## Matching a given band gap among crystals that contain oxygen

Calculations with HISS in the unnamed code are used to identify, among 9 crystals that contain oxygen, a crystal with a band gap of 7.539 eV, within 0.200 eV. Candidates are taken one at a time. The crystal structures were relaxed beforehand with HSE06+D3, a different method from the one used for these values.

Known values of the mean atomic mass for all candidates are given in the table.

| candidate | structure | mean atomic mass (u) |
|---|---|---|
| CO2 | P4_2/mnm | 15 |
| CO2 | Pa-3 | 15 |
| CO2 | Pbcn | 15 |
| HfW2O8 | P-3m1 | 61 |
| H4CN2O | P-42_1m | 8 |
| CO2 | Cmce | 15 |
| FeC5O5 | C2/c | 18 |
| NbBr2O | C2 | 67 |
| SeCO | R3m | 36 |

In selecting candidates, use was made of the observation that crystals that contain oxygen with a higher mean atomic mass mostly have a smaller band gap, according to earlier results. The first calculation, for FeC5O5, yields a band gap of 5.432 eV. The result lies below the target, so H4CN2O, whose mean atomic mass is lower at 8 u, is calculated next. It yields 7.485 eV. This crystal is therefore the one sought.